**Matching a required volume per atom within a set of crystals of space group R3m**

Aim: among 14 crystals of space group R3m, find one with a volume per atom of 14.27 Å³ (tolerance 0.80 Å³). Each candidate is calculated in turn with PET-OMAD-S, using UPET.

Known mean atomic mass for all candidates:

```
candidate,mean atomic mass (u)
Ti4SeS7,41.24
Cd5Te3Se2,110.28
Ga2In3Sb4As,104.59
GaIn3As2P2,78.25
ZnSiN2,30.37
Ga4In4Bi4SbAs3,120.04
InB3P4,33.89
B2AsN,27.64
AlInSbN,69.39
SiSn2C,69.38
ZnSiBiAs,94.34
Li3Zr2Ir3B,87.86
Mg2Zn3Te3Se2,78.55
Hf2Sn2Pb3C3,125.20
```

Earlier results for crystals of space group R3m show that those with a higher mean atomic mass mostly have a larger volume per atom. Used this to choose the next candidate. Run 1: AlInSbN, with a volume per atom of 21.34 Å³. Going to a lower mean atomic mass because the value is too high: InB3P4, mean atomic mass 33.89 u, result 14.37 Å³. Match found: this is the crystal that was looked for. Search closed.